Adjusting share of N replaced by C to reach a specified lattice parameter b in NbMoN2 (Pmm2)

Target: a lattice parameter b of 2.9141 Å (tolerance 0.0010 Å) for NbMoN2 (Pmm2), to be reached by adjusting the share of N replaced by C. Method r2SCAN, code unnamed. The available settings are 0, 6.25, 12.5 and 25 %, and runs at any other setting are not possible.

The search begins at 0 %, which gives 2.9074 Å.

Because the first run sat at the edge of the range and its value was too low, the search can only move in one direction. 6.25 % is next and yields 2.9144 Å.

This matches the target within tolerance. Two runs in total.

For exactly 2.9141 Å, interpolation between the runs gives about 5.98 %.